The question is at which biaxial strain in the (10-10) plane the volume per atom of Ta2NbN3 (P-6) reaches 11.328 Å³, within 0.020 Å³. Calculations with PBE in VASP 6.6.1 answer it. No settings other than -2.25, -1.5, -0.75 and 0 % were accessible to the calculations.

A first calculation at -0.75 % gives 11.447 Å³. The value so far is too high. Since stretching a crystal usually gives it more volume, the next setting is -2.25 %, which gives 11.230 Å³. A straight line through the last two runs reaches the target at about -1.57 %. The nearest available setting, -1.5 %, gives 11.338 Å³. The result meets the target of 11.328 Å³ within the tolerance, so the search stops here.

The runs described above are listed below in the order in which they were made.

| strain (%) | volume per atom (Å³) |
|---|---|
| -0.75 | 11.447 |
| -2.25 | 11.230 |
| -1.5 | 11.338 |